The target is a volume per atom of 12.47 Å³, within 0.40 Å³, and the candidates are 9 crystals that contain bismuth. Calculations with rev-vdW-DF2 in VASP 6.6.1 are run for one of them at a time.

Each candidate's mean atomic mass is known in advance. Here they are.

```
candidate          mean atomic mass (u)
GeBi2Te2Se2 (R3m)                   129
MnBiO3 (R3c)                         62
Bi2SeO2 (R3m)                       106
Bi4P2Se3 (P-3m1)                    126
InBiS3 (R3m)                         84
GaGeBi3Te7 (P3m1)                   139
BiSbSe3 (R3m)                       114
GeSnBi2S5 (R3m)                      86
BiSbS3 (R3m)                         85
```

In earlier results for crystals that contain bismuth, the mean atomic mass and the volume per atom mostly rise together: a higher mean atomic mass tends to come with a larger volume per atom. This informs which candidate we take.

We start with GeSnBi2S5, which gives 24.98 Å³. We are above the target, so we move to a lower mean atomic mass and take MnBiO3 (62 u). The result is 12.20 Å³. So this is the crystal in question, and no further candidates need to be checked.